Determination of the biaxial strain in its plane required for a given mean nearest-neighbour distance of WMoO6 (single layer)

We determine the biaxial strain in its plane for which the mean nearest-neighbour distance of WMoO6 (single layer) comes to 1.8209 Å, within 0.0009 Å, by a sequence of calculations with PBE in VASP. At settings other than -1.5, -0.75, 0, +0.75 and +1.5 %, no runs could be done.

The calculation at 0 % serves as a starting point and gives 1.8106 Å.
The current result is too low, and stretching a crystal usually moves its atoms apart. This fixes the side on which the next setting is chosen. At +1.5 % the calculation gives 1.8207 Å.
At +1.5 % the value is 1.8207 Å, which satisfies the target. In all, two runs were required.